Which of 12 crystals that contain zinc has a band gap of 1.602 eV, within 0.100 eV? We calculated the band gap with HSE06 in the unnamed code, one candidate at a time. We took the structures from earlier relaxations with PBE.

Below, the candidates are listed with their known mean atomic mass.

| candidate | mean atomic mass (u) |
|---|---|
| Zn2CdHgSe4 (Pmm2) | 94.96 |
| Ce2ZrZnO6 (Fm-3m) | 53.28 |
| ZnHgSeS (P3m1) | 94.25 |
| ZnAg2SnS4 (I-42m) | 66.01 |
| ZnPt3O6 (Cmmm) | 74.66 |
| Zn6Te3SeS2 (P31m) | 76.51 |
| Mg2ZnO3 (Immm) | 27.00 |
| Mg2Zn3Te3Se2 (R3m) | 78.55 |
| Zn2InCuSe4 (I-42m) | 78.13 |
| Zn2In2CdO6 (R3m) | 51.71 |
| Zn3TeS2 (P3m1) | 64.64 |
| MgZnSi2N4 (P2_1) | 25.24 |

For crystals that contain zinc, earlier results show that the band gap is mostly smaller where the mean atomic mass is higher. The search made use of this. The first candidate is ZnHgSeS. Its band gap is 1.138 eV. To raise the result, we chose Mg2Zn3Te3Se2, whose mean atomic mass is lower (78.55 u). This gives 1.583 eV. The result is within the tolerance, so the search ends with this crystal after two runs.